# Solution: tuning the band gap of Li2HCl (R-3m) through the thickness of a film with (11-20) faces

Problem: at which thickness of a film with (11-20) faces does the band gap of Li2HCl (R-3m) reach 4.243 eV, within 0.020 eV? I answer this with r2SCAN calculations in VASP. The settings available to me are 5, 8.3, 11.6 and 15 Å, and nothing in between.

Starting at 8.3 Å, I get 4.173 eV.
Too low. I need a second run to see which way to move, and at 15 Å I obtain 4.324 eV.
The target lies between the results at 8.3 Å and 15 Å, so I try 11.6 Å, which lies between them. It gives 4.253 eV.
I am now within the tolerance of the target and stop after three runs.